This search looked among 15 crystals of space group R3 that contain oxygen for one with a minimum optical phonon frequency of 70.31 cm⁻¹, within 4.00 cm⁻¹. Candidates were calculated one after another using MACE-MPA-0 in MACE. Values of the volume per atom were available from earlier calculations for all candidates. They are collected in the table below.

```
candidate    volume per atom (Å³)
YScIn2O6                   13.363
ScRu2BiO6                  12.326
NiSnBi2O6                  13.520
Ti2MnZnO6                  11.068
ScTi2BiO6                  12.065
ScTi2FeO6                  11.101
ScAl2Ga5O12                 9.894
AlInSn2O6                  12.757
Ni3SO6                      9.381
La5AlO9                    16.027
Ti2MnCdO6                  11.764
Li2BiPO6                   10.781
AlBi3O6                    14.711
Na3TaH6O7                  10.400
Mg2ZrSiO6                  10.320
```

For crystals of space group R3 that contain oxygen, earlier results indicated that the minimum optical phonon frequency is mostly lower where the volume per atom is larger. This was used to pick candidates.

First, NiSnBi2O6 was calculated, giving 84.01 cm⁻¹. This was too high, so a crystal with a larger volume per atom came next: AlBi3O6, with a volume per atom of 14.711 Å³. It gave 68.86 cm⁻¹. With this, the crystal matching 70.31 cm⁻¹ had been found, after two runs.